The question is which of 9 crystals of space group Pa-3 has a volume per atom of 38.744 Å³, within 0.700 Å³. I calculated the volume per atom for one candidate at a time, with r2SCAN+D3(BJ) in VASP. The candidates and their known mean atomic mass:

| candidate | mean atomic mass (u) |
|---|---|
| AlAs | 51 |
| TiTe2 | 101 |
| RuSe2 | 86 |
| TiSe2 | 69 |
| Te2C | 89 |
| PtS2 | 86 |
| TiS2 | 37 |
| GeS2 | 46 |
| LaTe2 | 131 |

Earlier results tell us something about crystals of space group Pa-3. When the mean atomic mass is higher, the volume per atom is mostly larger too. I relied on that.

AlAs came first. Its volume per atom is 20.799 Å³. This falls short. TiTe2 has a higher mean atomic mass, 101 u, so I tried it next. It gives 27.053 Å³. The value is too low. Next came LaTe2, with a higher mean atomic mass of 131 u. That gives 38.757 Å³. That matches the target of 38.744 Å³. The search ends with this crystal, after three runs.